This section searches 11 crystals of space group P312 for a band gap of 2.921 eV, within 0.200 eV. Each candidate is calculated in turn with r2SCAN in VASP. The following table gives the mean atomic mass of each candidate, known beforehand.

| candidate | mean atomic mass (u) |
|---|---|
| SrGeTeSe6 | 85 |
| TaNbAl10 | 45 |
| SrGeTeS6 | 53 |
| SiGeO4 | 27 |
| CaSbAsO6 | 37 |
| BaWMoO6 | 57 |
| NbAl10W | 46 |
| TaAl10W | 53 |
| BaNaVF6 | 36 |
| SrGeTeO6 | 43 |
| ZrHfMo4N6 | 61 |

Among crystals of space group P312, a higher mean atomic mass mostly goes with a smaller band gap. The search uses this to pick candidates.

The search starts with TaNbAl10. The result is 0.000 eV. The result is too low. So the search turns to a lower mean atomic mass. The choice is BaNaVF6, at 36 u. Its result is 1.135 eV. This result is too low. A crystal with a lower mean atomic mass is therefore next. This is SiGeO4, with a mean atomic mass of 27 u. It gives 4.999 eV. This search found no crystal that meets the target of 2.921 eV. After three runs, the expected mean atomic mass lies between 27 u and 36 u. None of the candidates not yet tried has a value there. The closest result came from BaNaVF6, at 1.135 eV.